Crystals of space group P6_3mc: looking for a chosen Debye temperature

The aim is a crystal with a Debye temperature of 560.3 K, within 10.0 K, chosen from 9 crystals of space group P6_3mc. Candidates are calculated one by one with PET-OMAD-S in UPET 0.3.1. Earlier calculations give me the mean nearest-neighbour distance for each candidate, as follows.

| candidate | mean nearest-neighbour distance (Å) |
|---|---|
| KSnSb | 3.10 |
| MoSiC2 | 1.92 |
| CdS | 2.52 |
| KSnBi | 3.18 |
| KSnAs | 2.90 |
| KGeSb | 2.95 |
| KSnP | 2.81 |
| NbGaC2 | 2.02 |
| CdHgS2 | 2.53 |

Within crystals of space group P6_3mc, earlier results point to a trend: the mean nearest-neighbour distance and the Debye temperature mostly move in opposite directions. I choose the next candidate with this in mind.

For CdHgS2, the first candidate, I find 179.6 K.

That is too low, so I turn to a crystal with a smaller mean nearest-neighbour distance: MoSiC2, at 1.92 Å. It gives 556.9 K.

That is within the tolerance, so this is the crystal I was looking for.